The biaxial strain in the (010) plane at which the maximum zone-centre phonon frequency without LO shift of SiSn (Fmmm) reaches 435.5 cm⁻¹, within 2.0 cm⁻¹, was sought by calculations at the PBEsol level with GPAW. The accessible settings are restricted to -3.6, -2.4, -1.2 and 0 %, and no runs are possible at any other value.

A first calculation was made at 0 %, yielding 419.4 cm⁻¹. A value below the target was obtained in the first run, which used a setting at one end of the range. The search is therefore continued on the one remaining side, with -1.2 %. The result is 435.6 cm⁻¹. The target of 435.5 cm⁻¹ is thus met within the tolerance, and the search is ended after two runs.